Which strain along [0001] under uniaxial stress gives NbPt6Mo (P-6m2) a uniaxial stress of 3.4 GPa, within 0.6 GPa? Runs with optB88-vdW in VASP 6.6.1 settle it. Runs are possible only at the following settings: -2, -1, +1 and +2 %.

A run at −1 % yields −3.2 GPa. The current value is too low. It is known that more stretching needs more tensile stress. This points to +2 %, and the run there gives 5.9 GPa.

A straight line through the two latest runs points to about +1.2 %. The run at +1 %, closest to it, gives 3.0 GPa. That result is close enough to 3.4 GPa. The search stops after three runs.

The runs, in the order in which they were carried out, are as follows.

| strain (%) | uniaxial stress (GPa) |
|---|---|
| −1 | −3.2 |
| 2 | 5.9 |
| 1 | 3.0 |